Using GPAW 26.7.0 with PBEsol, 10 crystals of space group P2/m are screened one at a time for a Fermi velocity of 2.0 ×10⁵ m/s, within 0.1 ×10⁵ m/s. Relaxation of the crystal structures had been carried out with PBE beforehand.

Known values of mean atomic mass for all candidates are given in the following table.

| candidate | mean atomic mass (u) |
|---|---|
| Fe2CoCu | 58.54 |
| Fe2NiPt | 91.37 |
| TiW3 | 149.85 |
| Mn2CoNi | 56.88 |
| NbW3 | 161.11 |
| MnFeCo2 | 57.16 |
| AlW3 | 144.63 |
| CoNiCu2 | 61.18 |
| TiTaRe2 | 150.31 |
| ScTaMo2 | 104.45 |

As earlier results for crystals of space group P2/m show, a higher mean atomic mass usually means a higher Fermi velocity. Candidates are chosen with this in mind.

Run 1: TiW3, with 4.0 ×10⁵ m/s.

Too high. Moving to a lower mean atomic mass, the next candidate is Fe2NiPt (91.37 u), which gives 3.1 ×10⁵ m/s.

The value is above target. A lower mean atomic mass should help, so Fe2CoCu (mean atomic mass 58.54 u) was run next and gives 2.9 ×10⁵ m/s.

With the result too high, the search moves to Mn2CoNi, whose mean atomic mass is 56.88 u, a lower value. It yields 2.0 ×10⁵ m/s.

The crystal meets the requirement, so no further candidates are checked. Total: four runs.